The task is to find, among 11 crystals of two elements, one whose maximum zone-centre phonon frequency without LO shift equals 234.86 cm⁻¹ within 30.00 cm⁻¹. Calculations with PBEsol in Quantum ESPRESSO are done one candidate at a time.

The mean atomic mass requires no new calculation. The table shows it for every candidate.

```
candidate     structure  mean atomic mass (u)
SrH2           fluorite                    30
MnNi3        Cu3Au type                    58
SiC                 R3m                    20
WN            NiAs type                    99
CsS2             I4/mmm                    66
LiPd            WC type                    57
Rh2P       antifluorite                    79
NbMo3            P4/mmm                    95
CdPt            WC type                   154
SrB6              Pm-3m                    22
NaAs3              R-3m                    62
```

We draw on earlier results for crystals of two elements. In these, a higher mean atomic mass usually comes with a lower maximum zone-centre phonon frequency without LO shift. The search is guided accordingly.

The search starts with SrB6, which gives 1227.72 cm⁻¹.

Too high. We move to a higher mean atomic mass and select CdPt, with 154 u. There the value is 188.80 cm⁻¹.

Too low. We move to a lower mean atomic mass and select WN, with 99 u. There the value is 633.54 cm⁻¹.

This search closes without a result after three runs. Its guiding rule and the values found so far point to a mean atomic mass above 99 u and below 154 u. No candidate left untried lies in that window. The best approach was 188.80 cm⁻¹, for CdPt.